For MgSnO3 (R3c), the maximum zone-centre phonon frequency without LO shift should reach 807.76 cm⁻¹, within 1.00 cm⁻¹. The task is to find the strain along [0001] under uniaxial stress at which this happens. Each run is a rigid-ion Morse calculation in LAMMPS 22 Jul 2025. The set of possible settings is -3, -2, -1 and 0 %, and no others can be run.

The search begins at 0 %. Here the result is 795.14 cm⁻¹.

The first result, taken at the outermost setting, was under the target. The search can only move one way from there, so -2 % followed, giving 808.10 cm⁻¹. This is within the tolerance. The search is complete.